Finding a wanted volume per atom among crystals of four elements

Here we go through 14 crystals of four elements, calculating the volume per atom of one at a time with PBE in VASP, until one reaches 28.3 Å³ within 0.7 Å³. Below, each candidate is shown with its mean atomic mass, which is known beforehand.

```json
[
  {"candidate": "LaGaIn3Co", "structure": "Cmcm", "mean atomic mass (u)": 102.0},
  {"candidate": "Cr4AlGaC2", "structure": "P-6m2", "mean atomic mass (u)": 41.1},
  {"candidate": "LaHf2AgO6", "structure": "P4/mmm", "mean atomic mass (u)": 70.0},
  {"candidate": "Al3Ga4InN8", "structure": "R-3m", "mean atomic mass (u)": 36.7},
  {"candidate": "TaMoCN", "structure": "P4/mmm", "mean atomic mass (u)": 75.7},
  {"candidate": "Li2PbAsN", "structure": "P4/mmm", "mean atomic mass (u)": 62.0},
  {"candidate": "Sr7CaTi8O24", "structure": "Pm-3m", "mean atomic mass (u)": 35.5},
  {"candidate": "Ca2Ru2N3F3", "structure": "Fmm2", "mean atomic mass (u)": 38.1},
  {"candidate": "ZrHfCr2N4", "structure": "P2/m", "mean atomic mass (u)": 53.7},
  {"candidate": "Cu2SnAsP", "structure": "P4mm", "mean atomic mass (u)": 70.3},
  {"candidate": "MgSnPb4Se6", "structure": "P2/m", "mean atomic mass (u)": 120.5},
  {"candidate": "HgPb3Se2S2", "structure": "Cm", "mean atomic mass (u)": 130.5},
  {"candidate": "TbY2ClO4", "structure": "P4/mmm", "mean atomic mass (u)": 54.5},
  {"candidate": "Ta2WCN2", "structure": "Amm2", "mean atomic mass (u)": 97.6}
]
```

Earlier work on crystals of four elements shows that their volumes per atom mostly grow with their mean atomic masses, so the mean atomic mass of a candidate is a fair guide to its volume per atom.

First we calculate HgPb3Se2S2 and obtain 33.8 Å³. This is too high, so we go to a crystal with a lower mean atomic mass: LaGaIn3Co, whose mean atomic mass is 102.0 u. It gives 22.5 Å³. From the last two results, a linear estimate suggests a mean atomic mass of about 116.6 u. We take MgSnPb4Se6, the nearest remaining crystal at 120.5 u, and get 28.2 Å³. This crystal meets the target of 28.3 Å³, so the search stops after three runs.